At which pressure does Mn2AsBr (P3m1) have a Fermi velocity of 1.803 ×10⁵ m/s, within 0.020 ×10⁵ m/s? We answer this question with rVV10 calculations in VASP. We can only run the calculations at 0, 1, 2, 3 and 4 GPa.

We start at 0 GPa and obtain 1.314 ×10⁵ m/s. I start at one end of the range, and the result falls short. This leaves settings on one side only. With 1 GPa, the value becomes 1.456 ×10⁵ m/s. A linear estimate from the last two points puts the target at about 3.4 GPa. The closest setting available is 3 GPa, and it yields 1.735 ×10⁵ m/s. The last step goes in the right direction but not far enough, so we move on to 4 GPa. This gives 1.801 ×10⁵ m/s. This lies within the tolerance of the target, so the search ends after four runs.

Here are all the runs described above, listed from first to last:

| pressure (GPa) | mean Fermi velocity (×10⁵ m/s) |
|---|---|
| 0 | 1.314 |
| 1 | 1.456 |
| 3 | 1.735 |
| 4 | 1.801 |